Calculations with PBEsol in VASP are used to determine the biaxial strain in the (010) plane at which the volume per atom of NiAg2Sn (Pmn2_1) equals 16.05 Å³, within 0.01 Å³. It is assumed that runs are possible at -2.4, -1.6, -0.8 and 0 % and at no other settings.

The first run, at 0 %, gives 16.11 Å³.

It is known that stretching a crystal usually gives it more volume. With the current value too high, the setting is therefore moved to -1.6 %, and 16.00 Å³ is obtained.

A straight-line estimate from the last two runs gives approximately -0.87 %. The nearest possible setting, -0.8 %, is taken, and a value of 16.05 Å³ results.

The result agrees with the target within the tolerance, so the search is stopped after three runs.